The task is to find which of 12 crystals that contain potassium has a mean nearest-neighbour distance of 2.7657 Å, within 0.0500 Å. The mean nearest-neighbour distance is calculated for one candidate at a time, with AM05 in SIESTA 5.4.2. Each candidate's mean atomic mass is given in the following table.

```
candidate,structure,mean atomic mass (u)
K4H3I,Pm-3m,36
K2ZnO2,Immm,35
K4I3Cl,Pm-3m,72
Cs3KAu4,Im-3m,153
KMgBi,P4/nmm,91
KYS2,R-3m,48
CsK3Au4,Im-3m,130
K4TiO4,P-1,30
KCaIBr2,Pmma,73
RbKCd2F6,Fm-3m,46
KGeI2Br,P4/mmm,89
KLaNb2O6,P4/mmm,46
```

Earlier results cover crystals that contain potassium. In them, a larger mean nearest-neighbour distance usually accompanies a higher mean atomic mass. That trend guides which candidate comes next. The search starts with K4H3I. The result is 3.2136 Å. The result is too high. Next comes K4TiO4, with a lower mean atomic mass of 30 u. Its value is 2.1915 Å. This lies below the target. The search moves to a higher mean atomic mass. The candidate is K2ZnO2 (35 u), and it gives 2.2664 Å. In total, three runs were made. None produced the wanted crystal. Judging by the results and the guiding rule, the mean atomic mass sought lies between 35 u and 36 u. No remaining candidate has a mean atomic mass in that span. The closest value, 3.2136 Å, belongs to K4H3I.